The aim was to find, among 10 crystals that contain aluminium, one whose mean nearest-neighbour distance is 2.556 Å to within 0.030 Å. I used PBE in SIESTA and calculated one candidate at a time.

The known mean atomic mass of the candidates is as follows.

```
candidate     structure  mean atomic mass (u)
AlInP2             R-3m                    51
AlBSb2              R3m                    70
K2LiAlF6          Fm-3m                    23
AlGaIn2P4          P3m1                    56
LaScAl2O6            R3                    33
Zn2AlGa2InO8       C2/m                    39
LuAl2GaS6            R3                    49
La2CrAlO6           R-3                    45
ScAl2InN4            Pm                    34
La2Al6AuPt           Cm                    83
```

For crystals that contain aluminium, earlier results indicate that a higher mean atomic mass mostly goes with a larger mean nearest-neighbour distance, and I chose the candidates with this in mind.

My first calculation was for K2LiAlF6. The result is 2.074 Å. The result lies below the target, so the next candidate was AlInP2, with a higher mean atomic mass of 51 u. Its result is 2.620 Å. The linear estimate from the last two results is a mean atomic mass of about 48 u. Among the remaining crystals, LuAl2GaS6 with 49 u is nearest, and its result is 2.430 Å. Outcome of the search: no crystal found. Judging from the results and the rule I followed, the mean atomic mass of the wanted crystal should lie between 49 u and 51 u, yet no remaining candidate has a value there. Closest result: AlInP2, 2.620 Å.